## Adjusting share of Sc replaced by Al to reach a set lattice parameter c for YSc5N6 (P2/m)

PBEsol calculations in VASP are used to find at which share of Sc replaced by Al the lattice parameter c of YSc5N6 (P2/m) equals 7.30 Å, within 0.03 Å. Calculations can be carried out only at the following settings: 0, 20, 60, 80 and 100 %.

The search starts at 80 %, which gives 7.44 Å.

Too high so far. With only one run the direction is unknown, so 20 % is tried next and gives 7.76 Å.

This moved away from the target, so 100 %, on the other side, is tried next and gives 7.30 Å.

This meets the target of 7.30 Å within the tolerance, and no further runs are needed after three runs.